For CaZnO2 (P3m1), the biaxial strain in the (0001) plane is sought at which the minimum direct gap comes to 2.386 eV (within 0.009 eV). The runs use PBEsol in Quantum ESPRESSO. Only the settings -2, -1, 0, +1 and +2 % are available for runs.

A first run at +2 % yields 2.204 eV. The value from the first run, taken at an end of the range, is too low. This leaves the settings on one side only, and +1 % comes next, giving 2.253 eV. By a straight line through the last two points, the target lies at about -1.7 %. -2 % is nearest and gives 2.385 eV. The result is close enough to 2.386 eV, and the search is complete after three runs.

The table lists every run, in order of execution.

\begin{tabular}{lr}
\hline
strain (\%) & minimum direct gap (eV) \\
\hline
2 & 2.204 \\
1 & 2.253 \\
-2 & 2.385 \\
\hline
\end{tabular}